### Searching among crystals that contain hafnium for a chosen formation energy

The task is to pick out, from 12 crystals that contain hafnium, one that has a formation energy of −2.623 eV/atom within 0.100 eV/atom. We calculate the formation energy for a single candidate at a time with r2SCAN, run in GPAW 26.7.0. The following table lists the candidates together with their mean atomic mass, which is already known.

```
candidate           mean atomic mass (u)
HfNbIr6 (Fm-3m)                   178.09
HfSi2GeO8 (Pmmm)                   36.27
Zr2HfTa5Si4 (Cmm2)                114.84
ZrHfTi2Si4 (Pmm2)                  59.72
Hf2Ti2CN3 (Cm)                     63.34
HfTiBr6 (Fm-3m)                    88.22
ZrHfSe4 (R-3m)                     97.60
Hf2TiNbO8 (Cmm2)                   52.15
ZrHfNb2S8 (C2/m)                   59.33
HfTiMoSi6 (P2)                     54.54
HfNb5CN5 (P3m1)                    60.42
Hf2TiSiO8 (Pm)                     46.74
```

Earlier work on crystals that contain hafnium shows a trend that helps here, since a higher mean atomic mass tends to come with a higher formation energy. Following this trend, we can pick the next candidate more sensibly.

To get started, we calculate HfNb5CN5 and obtain −1.197 eV/atom.

The result is too high. Following our rule, we turn to HfSi2GeO8, which has a lower mean atomic mass of 36.27 u, and obtain −2.581 eV/atom.

That is close enough to −2.623 eV/atom, which makes this crystal the one we wanted. We needed two runs to find it.